### Screening crystals that contain boron by minimum direct gap

The question: which of 12 crystals that contain boron has a minimum direct gap of 1.640 eV, within 0.200 eV? We calculate the minimum direct gap with PBE0@PBE in GPAW 26.7.0, one candidate at a time. Before these calculations, the crystal structures were relaxed with a different method, rev-vdW-DF2. Each candidate's mean atomic mass is known in advance, and the table lists it.

| candidate | structure | mean atomic mass (u) |
|---|---|---|
| GaB3As2N2 | Pmm2 | 35.0 |
| B8PN7 | Fmm2 | 13.5 |
| BN | wurtzite | 12.4 |
| YAl3B2N6 | Cm | 23.0 |
| InB2N3 | Amm2 | 29.7 |
| BN | NiAs type | 12.4 |
| BAs | P-6m2 | 42.9 |
| BN | P6_3/mmc | 12.4 |
| BP | P-6m2 | 20.9 |
| AlB2N3 | Fmm2 | 15.1 |
| B8AsN7 | Fmm2 | 16.2 |
| InB2N3 | Fmm2 | 29.7 |

The choice is guided by earlier results for crystals that contain boron, in which those with a higher mean atomic mass mostly have a smaller minimum direct gap.

The first candidate, B8PN7, comes out at 3.899 eV.

That is too high, so next we take a crystal with a higher mean atomic mass: YAl3B2N6, whose mean atomic mass is 23.0 u. It gives 3.025 eV.

Drawing a straight line through the two latest results, we expect the target near a mean atomic mass of 38.1 u. We take GaB3As2N2 (35.0 u) and get 2.617 eV.

Above the target, so we choose BAs, whose mean atomic mass of 42.9 u is higher, and obtain 1.643 eV.

That matches 1.640 eV within the tolerance, so this crystal is our answer.